This search looks for the thickness of a film with (110) faces at which the density of states near the Fermi level of Sc6As2S (C2/m) comes to 1.48 states/eV per atom, within 0.01 states/eV per atom. Each run uses PBEsol in the unnamed plane-wave code. Only the values 3.5, 7, 10.6 and 14.1 Å can be sampled in the calculations.

The first run, at 10.6 Å, gives 1.30 states/eV per atom. The result is below the target. A single run cannot show the direction, so the next run is at 7 Å. It gives 1.45 states/eV per atom.

The direction was right, but the step was too small. A run further on, at 3.5 Å, gives 1.48 states/eV per atom. The result is within the tolerance, so the search stops. In total we made three runs.

For reference, every run is listed below in the order it was made.

\begin{tabular}{lr}
\hline
thickness (Å) & DOS within 0.2 eV of the Fermi level (states/eV per atom) \\
\hline
10.6 & 1.30 \\
7 & 1.45 \\
3.5 & 1.48 \\
\hline
\end{tabular}